Suppose we want the longitudinal speed of sound of Cd4Te2SeS (Amm2) to be 4.885 km/s, within 0.050 km/s. At which share of Cd replaced by Zn does this happen? We find out through calculations with Stillinger-Weber, run in LAMMPS 22 Jul 2025. Only 0, 25, 50, 75 and 100 % are available as settings for the runs, and any answer must be chosen from among them.

The first run is made at 25 % and gives a value of 3.923 km/s. That lies below the target, and one run alone cannot tell us the direction. A second run at 0 % gives 3.808 km/s. Moving that way took us further from the target, so we try 50 % on the other side instead and get 4.168 km/s.

We moved the right way, but the target has not been reached yet. The next run, further on at 100 %, gives 4.905 km/s. The result lies within the tolerance, which means the search is finished. Reaching 4.885 km/s took four runs. By interpolating between our results, we find that exactly 4.885 km/s corresponds to about 98.6 %.

The table below lists every run described above, in the order in which we carried them out.

```
share replaced (%)	longitudinal speed of sound (km/s)
25	3.923
0	3.808
50	4.168
100	4.905
```